Of 9 crystals that contain palladium, I want the one whose minimum direct gap is 1.922 eV, within 0.050 eV. Calculations with PBE in CP2K 2026.2 are done for one candidate at a time. Below, the candidates are listed with their mean nearest-neighbour distance, taken from earlier calculations.

```
candidate           mean nearest-neighbour distance (Å)
Mg4PdO6 (R-3c)                                    2.044
Cs4PdPtF12 (R-3m)                                 2.260
ZrTiPd2Sn2 (P-4m2)                                2.736
Rb4PdPtF12 (R-3m)                                 2.220
K2PdCl6 (Fm-3m)                                   2.616
NaLiPdH4 (I-4m2)                                  1.870
Rb2PdCl4 (P4/mmm)                                 2.660
Li4PdPtF12 (R-3m)                                 1.975
PdP2 (C2/c)                                       2.274
```

For crystals that contain palladium, those whose mean nearest-neighbour distance is larger have mostly had a minimum direct gap that is smaller, according to earlier results. That guides which candidate comes next. The first candidate is Rb4PdPtF12, and its minimum direct gap comes out as 1.644 eV. The value falls short, so I move to Mg4PdO6, where the mean nearest-neighbour distance is smaller (2.044 Å). It gives 1.919 eV. So this is the crystal that fits the target of 1.922 eV. The search ends after two runs.